Out of 14 crystals of three elements, we wanted the one whose band gap is 2.3 eV, give or take 0.1 eV. Each candidate was calculated in turn with SCAN, using VASP. Before these calculations, the structures were relaxed with rVV10, which is a different method from the one used for the values here. Before starting, we already had the mean atomic mass for all candidates, given in the following table.

```
candidate          mean atomic mass (u)
In2Ge2Te5 (P-3m1)                   113
AlB3N4 (P-6m2)                       14
Ga2Ge2Te5 (P-3m1)                   103
PtSn3S8 (P-3m1)                      67
ZrPtS4 (C2/m)                        69
Sc2Ge2S5 (P-3m1)                     44
Mo3SnTe8 (Pmm2)                     119
Al3BN4 (P-6m2)                       18
Sc2Ge2Se5 (P-3m1)                    70
PtSn3Se8 (P-3m1)                     99
AlBN2 (P-6m2)                        16
WMo3Te8 (Pmm2)                      124
PtMo3Te8 (Pmm2)                     125
PtSn3Te8 (P-3m1)                    131
```

The choice is guided by earlier results for crystals of three elements: in those, a higher mean atomic mass mostly came with a smaller band gap.

The first candidate is PtSn3Te8, and its band gap comes out at 0.0 eV. Too low, so the next choice is a crystal whose mean atomic mass is lower. That is Sc2Ge2S5, at 44 u, and it comes out at 1.2 eV. That is too low, so the next candidate should have a lower mean atomic mass: AlB3N4, with a mean atomic mass of 14 u. It gives 3.8 eV. The last two results, joined by a straight line, reach the target at a mean atomic mass near 31 u. Al3BN4 is the nearest remaining candidate, at 18 u, and comes out at 2.3 eV. This is close enough to the target of 2.3 eV, so the search ends here, after four runs.